## Ga5In2N7 (I-4m2): finding the right biaxial strain in the (001) plane for a target mean nearest-neighbour distance

What biaxial strain in the (001) plane puts the mean nearest-neighbour distance of Ga5In2N7 (I-4m2) at 1.984 Å? Within 0.001 Å is good enough. We try settings one by one with PBEsol in VASP. We can't pick any setting we like. We can run at -1.6, -0.8, 0, +0.8 and +1.6 %, and only there.

Start with -1.6 %. It comes out at 1.975 Å. Right now we are too low. Here is the physics: stretching a crystal usually moves its atoms apart. That points to 0 %. The result is 1.984 Å. Close enough to 1.984 Å. We can stop.